Which of 10 films with (11-20) faces reaches an electron affinity of 3.6 eV, within 0.1 eV? We answer this with r2SCAN in VASP, calculating one candidate at a time.

Each candidate already has a band gap from earlier calculations. The table collects these values.

```
candidate        crystal structure    film  band gap (eV)
Ca2TeSe(11-20)                 R3m   7.1 Å            2.7
ZnIn4P4S(11-20)                R3m   4.1 Å            2.0
MgS(11-20)                wurtzite  18.1 Å            4.1
ZrHfSe4(11-20)                R-3m   4.9 Å            0.2
SiC2(11-20)                   P3m1   5.9 Å            0.6
Al2PN(11-20)                   R3m   6.9 Å            1.8
Li2HCl(11-20)                 R-3m  11.6 Å            4.3
Al2InAs3(11-20)               P3m1   6.2 Å            0.8
Al2GaAs3(11-20)               P3m1   8.0 Å            1.4
Hg5Te2S3(11-20)                R3m   6.6 Å            1.3
```

Among films with (11-20) faces, a larger band gap mostly goes with a smaller electron affinity, according to earlier results. The search uses this to pick candidates. The first candidate is Ca2TeSe(11-20), with an electron affinity of 2.4 eV. The result falls short of the target. We pick Hg5Te2S3(11-20), with a smaller band gap of 1.3 eV, and obtain 4.3 eV. The last two results, joined by a straight line, point to a band gap of about 1.8 eV. Of the candidates left, Al2PN(11-20) lies closest with 1.8 eV. It gives 3.6 eV. With this result inside the tolerance, the search is complete.